Goal: find the biaxial strain in the (0001) plane that brings the mean nearest-neighbour distance of ScInN2 (P3m1) to 2.122 Å within 0.001 Å, using PET-OMat-S+D3(BJ) calculations in UPET. Runs are available only at -1.5, -0.75, 0, +0.75 and +1.5 %.

My first setting was 0 %, which gives 2.118 Å. Status: the value is too low. From physics, stretching a crystal usually moves its atoms apart. I therefore ran +1.5 % next, which returned 2.126 Å.

The straight line through the last two results meets the target at about +0.75 %. At +0.75 %, the closest setting, the result is 2.122 Å. That meets the target within tolerance. I ended the search after three runs.